**Tuning the density of states near the Fermi level of In2Pt8Te (P4/mmm) by varying the biaxial strain in the (001) plane**

Using VASP 6.6.1 with PBEsol, we search for the biaxial strain in the (001) plane at which the density of states near the Fermi level of In2Pt8Te (P4/mmm) equals 0.437 states/eV per atom within 0.007 states/eV per atom. Calculations are possible at -4.5, -3, -1.5 and 0 %, but not at any setting in between.

At 0 %, the first calculation gives 0.391 states/eV per atom. At the extreme setting the value is too low. With no setting further out to try, the search has to continue on the opposite side, and -3 % is the next candidate. Its result is 0.454 states/eV per atom. A linear estimate from the last two runs puts the target at about -2.2 %. The nearest setting we can use is -1.5 %, giving 0.421 states/eV per atom. Although 0.437 states/eV per atom falls between the results for -3 % and -1.5 %, neither is close enough, and there is no setting between them to try. We therefore report -1.5 %, at 0.421 states/eV per atom, as the closest. Interpolating linearly between the two suggests the target would be reached at about -2.2 %.